The question is which thickness of a film with (010) faces brings the mean nearest-neighbour distance of FeNiB2 (P2_1/m) to 1.935 Å, within 0.001 Å. Each run uses PET-OMat-S in UPET 0.3.1. The search is limited to runs at 6, 7.5, 9.1 and 10.6 Å.

Run one: 9.1 Å, with 1.930 Å. One run cannot tell which way raises the value. A run at 6 Å gives 1.916 Å. The change moved the result away from the target. At 10.6 Å, on the opposite side, it is 1.935 Å. That is close enough to 1.935 Å, within tolerance, so no further run is made.